Crystals that contain selenium: selection by density

Which of 16 crystals that contain selenium has a density of 6.49 g/cm³, within 0.10 g/cm³? To answer this, the density is calculated for one candidate at a time with rVV10 in the unnamed plane-wave code. Known values of the mean atomic mass for all candidates appear in the table below.

```
candidate     structure  mean atomic mass (u)
Cu2Ge2TeSe2S         Pm                 73.74
GeSb2Te3Se          R3m                111.13
SbSe2              C2/m                 93.23
HfSnTe2Se2         P2/m                118.39
In8TeSe6S          P3m1                 97.00
W2Mo3Se7S3           Cm                 86.97
NbSe2          P6_3/mmc                 83.62
ZrTiSe3S3            Pm                 59.02
MgGa2Se4           R-3m                 68.52
Mo4Te7Se           P3m1                113.00
Ta3WSe6S2          P3m1                105.39
VSe2              P-3m1                 69.63
NbSbSe4           P-6m2                 88.43
W2Mo2TeSe7           Cm                103.33
Ga2TeSe           P-6m2                 86.50
Ge2TeSe          Pmc2_1                 87.96
```

Earlier results for crystals that contain selenium show that those with a higher mean atomic mass mostly have a higher density, and this guides the choice.

The first candidate is ZrTiSe3S3, with a calculated density of 4.48 g/cm³. Since the result falls short of the target, the next candidate is SbSe2, with a higher mean atomic mass of 93.23 u. Its result is 5.44 g/cm³. Because the last result is too low, GeSb2Te3Se is chosen next for its higher mean atomic mass, 111.13 u. It yields 5.90 g/cm³. Too low a result leads to HfSnTe2Se2, a candidate with a higher mean atomic mass (118.39 u). The calculation gives 6.42 g/cm³. The result matches the target of 6.49 g/cm³ within the tolerance, so this is the crystal that was looked for.